Among 8 crystals with the cubic perovskite structure that contain oxygen, the crystal with a minimum direct gap of 2.35 eV, within 0.03 eV, was searched for by calculating candidates individually with RPBE in GPAW. The following table gives the known mean atomic mass of each candidate.

| candidate | mean atomic mass (u) |
|---|---|
| PbTiO3 | 61 |
| TiGeO3 | 34 |
| BaSnO3 | 61 |
| BaZrO3 | 55 |
| CaTiO3 | 27 |
| MgTiO3 | 24 |
| SrTiO3 | 37 |
| BaTiO3 | 47 |

For crystals with the cubic perovskite structure that contain oxygen, previous calculations indicate that those with a higher mean atomic mass mostly have a smaller minimum direct gap, and the next candidate was chosen on this basis. The search started with BaTiO3, yielding 1.90 eV. With the result below the target, the search moved to SrTiO3, whose mean atomic mass is lower at 37 u, and obtained 2.21 eV. Linear estimation from the two most recent results points to a mean atomic mass of about 32 u. Among the remaining crystals, TiGeO3, with 34 u, is closest and gave 2.18 eV. The calculation for TiGeO3 moved the result in the wrong direction, showing that other factors besides the mean atomic mass play a part. The search went on. Since the value was too low, CaTiO3 was calculated next, its mean atomic mass of 27 u being lower. The result was 2.35 eV. This crystal thus satisfies the target of 2.35 eV and concludes the search.